My aim in this section is to find the biaxial strain in its plane at which PbSe (single layer) attains an electron affinity of 2.46 eV, to within 0.02 eV. The calculations were done with LAK, using VASP 6.6.1. The crystal structures used here had previously been relaxed with PBEsol. Calculations are available only at the following settings: -2, -1, 0, +1 and +2 %.

At 0 %, the starting point, the result is 2.64 eV. As the value is too high and its dependence on the setting is not yet known, I made a second run at +1 %. It gives 2.73 eV. On a linear estimate from the last two runs, the target lies at about −2.0 %. The next run was therefore at −2 %, which is as close as the settings allow, and it gives 2.46 eV. That is close enough to 2.46 eV, and the search is complete.